There are 9 films that contain silicon to choose from. We look for one with an ionisation energy of 4.913 eV, within 0.100 eV. The ionisation energy is calculated with PBEsol+D3(BJ) in GPAW 26.7.0, one candidate at a time. The atomic positions and cells had already been relaxed with PBE.

The table below lists the band gap of each candidate from earlier calculations.

| candidate | crystal structure | film | band gap (eV) |
|---|---|---|---|
| SiO2(0001) | P3_221 | 11.0 Å | 3.66 |
| SiC(10-10) | P6_3mc | 10.7 Å, H-capped | 2.53 |
| SiGeO4(100) | P-42_1m | 8.7 Å | 2.74 |
| MgSiO3(001) | C2/c | 9.9 Å | 2.82 |
| SnSiO4(010) | Cmmm | 6.5 Å | 1.53 |
| ZnSiN2(11-20) | R3m | 6.1 Å | 1.41 |
| Si2SO3(100) | – | 8 Å, S at the surface | 0.59 |
| SiPbC2(11-20) | R3m | 3.4 Å | 0.61 |
| SiS2(110) | I-42d | 10.0 Å | 2.42 |

We know something about films that contain silicon from earlier results. Their band gap and ionisation energy mostly rise together. So a candidate with a larger band gap likely has a higher ionisation energy. First comes Si2SO3(100). The calculated ionisation energy is 4.357 eV. The result is below the target. The next candidate should have a larger band gap. We take SiPbC2(11-20), whose band gap is 0.61 eV. It gives 4.926 eV. SiPbC2(11-20) meets the target with 4.926 eV. The search took two runs.